**Search over pressure for a target density of Ba2TiPbO6 (P4/mmm)**

The question addressed was at what pressure the density of Ba2TiPbO6 (P4/mmm) would be 7.6 g/cm³, with a tolerance of 0.1 g/cm³. It was answered by a series of PBE calculations in the unnamed plane-wave code. The calculations were restricted to 0, 5, 10 and 15 GPa, and no other settings were available.

The initial setting was 0 GPa, for which 7.1 g/cm³ was obtained.
The current value was too low, and because pressure raises the density, the search turned to the side this implied. At 5 GPa the result was 7.3 g/cm³.
The last step had gone in the right direction but not far enough, so the next run was made further on, at 10 GPa. It gave 7.6 g/cm³.
The value was within the tolerance, so the search concluded after three runs.